## Finding the right biaxial strain in the (001) plane for a chosen minimum optical phonon frequency in Sr2MgWO6 (I4/m)

We look for the biaxial strain in the (001) plane that gives Sr2MgWO6 (I4/m) a minimum optical phonon frequency of 110.9 cm⁻¹, within 4.0 cm⁻¹. Each run is an r2SCAN calculation in the unnamed code. Runs were possible at a fixed set of settings only. These were -3, -2, -1 and 0 %.

A first calculation at 0 % gives 27.1 cm⁻¹.

The search began at an extreme setting. The result came out too low. Only settings on one side can raise it, so −1 % is next. The new value is 65.2 cm⁻¹.

A straight line through the last two runs hits the target at about −2.2 %. The nearest available setting is −2 %. It gives 91.4 cm⁻¹.

Draw a straight line through the last two points. It reaches the target near −2.7 %. At −3 %, the nearest option, the result is 113.2 cm⁻¹.

That meets the target of 110.9 cm⁻¹, so the search is over.

For reference, the table shows each run from the search above, in the order they were made.

| strain (%) | min. optical phonon at Γ (cm⁻¹) |
|---|---|
| 0 | 27.1 |
| −1 | 65.2 |
| −2 | 91.4 |
| −3 | 113.2 |